Goal: among 15 crystals of space group R-3m, find one with a mean nearest-neighbour distance of 2.2487 Å (tolerance 0.0400 Å). Each candidate is calculated separately in VASP 6.6.1 at the r2SCAN level.

The mean atomic mass, already known, is listed for each candidate:

| candidate | mean atomic mass (u) |
|---|---|
| GaAgTe2 | 108.20 |
| GdInN2 | 75.02 |
| AgAuBr2 | 116.16 |
| SrGaAg2 | 93.27 |
| MgCdO2 | 42.18 |
| InBiTe2 | 144.75 |
| In4BSb4As | 103.21 |
| AlAuO2 | 63.99 |
| Mg3Cd2O5 | 37.77 |
| Ba2SrNb2O8 | 52.01 |
| LiBiS2 | 70.01 |
| Ge2Sn3 | 100.28 |
| NaPt2S3 | 84.89 |
| Y2B | 62.87 |
| ZrNb3C4 | 52.25 |

For crystals of space group R-3m, earlier results link a higher mean atomic mass with a larger mean nearest-neighbour distance in most cases. Candidates are picked with this in mind.

For In4BSb4As, taken first, the mean nearest-neighbour distance is 2.8216 Å.

The result is above target. Next comes ZrNb3C4, whose mean atomic mass is lower at 52.25 u, and it gives 2.2693 Å.

This is the crystal that was looked for, so the search stops here.